For YGaN2 (P3m1), an elastic constant C44 of 10.80 GPa is wanted, with a tolerance of 1.00 GPa. The biaxial strain in the (0001) plane is changed from run to run, and the elastic constant C44 is calculated each time with PBEsol in Quantum ESPRESSO 7.5. It should be kept in mind that runs are possible at -3, -2, -1 and 0 % and at no other settings.

First, the calculation is run at 0 %, giving 30.00 GPa.

The first run was made at an end of the range, and the value obtained was too high. Only the settings on one side therefore remain, so -1 % is tried next. It gives 23.99 GPa.

If a straight line is drawn through the last two results, the target is reached at about -3.2 %. The run is made at the nearest available setting, -3 %, and gives 10.24 GPa.

The required accuracy has been reached, and the search is finished with three runs.